Search over biaxial strain in the (001) plane for a chosen Drude plasma energy in Nb (bcc)

Search over the biaxial strain in the (001) plane for Nb (bcc), target Drude plasma energy 9.35 eV, tolerance 0.01 eV. Method PBEsol, program GPAW. Runs can be set up at -1.5, -0.75, 0, +0.75 and +1.5 %. Intermediate settings are not possible.

Initial setting 0 %. Result: 9.39 eV. Above target. To find the direction, a second run at -1.5 %: 9.51 eV. The last two runs, joined by a straight line, put the target near +0.50 %. At +0.75 %, the nearest setting, the result is 9.35 eV. The target was 9.35 eV, and this result is within tolerance. Done.

Below is a list of each run from first to last.

```
strain (%)  Drude plasma energy (eV)
0                               9.39
-1.5                            9.51
0.75                            9.35
```